Screening of sheets that contain tin for minimum direct gap

Which of 9 sheets that contain tin has a minimum direct gap of 1.054 eV, within 0.080 eV? The minimum direct gap is calculated for one candidate at a time with r2SCAN+rVV10 in VASP 6.6.1. From earlier calculations, the candidates have the following mean nearest-neighbour distances.

```
candidate,form,mean nearest-neighbour distance (Å)
SnS2,single layer,2.568
Sn2TeSe,2 layers,2.803
ZrHfSn2S8,single layer,2.538
Sc2SnSe4,single layer,2.671
Sn2SeS,single layer,2.611
TiSn2Se2S4,single layer,2.526
SnSe,single layer,2.696
SnO2,single layer,2.090
NbSn2BiO6,single layer,2.065
```

Among sheets that contain tin, a larger mean nearest-neighbour distance has mostly gone with a smaller minimum direct gap in earlier results. The choice of candidates follows this rule. For Sn2SeS, the first candidate, the minimum direct gap comes out as 1.806 eV. The value is too high. Sn2TeSe is calculated next, because its mean nearest-neighbour distance of 2.803 Å is larger. The result is 1.034 eV. This crystal meets the criterion, and the search concludes after two runs.